The target is a volume per atom of 30.2 Å³ for Zn3Hg2Te5 (I-4m2), with a tolerance of 0.1 Å³. The setting varied is the biaxial strain in the (001) plane. Each run uses PBEsol in Quantum ESPRESSO. Calculations are available only at -3, -1.5, 0, +1.5 and +3 %.

The starting point is 0 %. There the value is 30.6 Å³.

A result that is too high calls for a change of setting. The change is chosen because stretching a crystal usually gives it more volume. −1.5 % is taken next. It yields 30.2 Å³.

The result matches the target of 30.2 Å³ within the tolerance. No further run is needed.